# Step by step: reaching a chosen Fermi velocity in TaGe2Sb (R3m) by changing the biaxial strain in the (0001) plane

Here we search for the biaxial strain in the (0001) plane that gives TaGe2Sb (R3m) a Fermi velocity of 3.32 ×10⁵ m/s, with a tolerance of 0.01 ×10⁵ m/s, by running PBE calculations in Quantum ESPRESSO. The geometry of each crystal comes from an earlier relaxation with r2SCAN, a separate method. Runs are available at 0, +1, +2 and +3 % and at no other settings.

Our starting point is 0 %, which gives 3.60 ×10⁵ m/s. The value from the first run, made at the end of the range, is too high. The remaining settings all lie on one side, so +2 % comes next. It yields 3.41 ×10⁵ m/s. Drawing a straight line through the last two results, we expect the target near +2.9 %. We run at +3 %, the closest setting we can use, and get 3.32 ×10⁵ m/s. With 3.32 ×10⁵ m/s at +3 %, the target is met, and the search is done after three runs.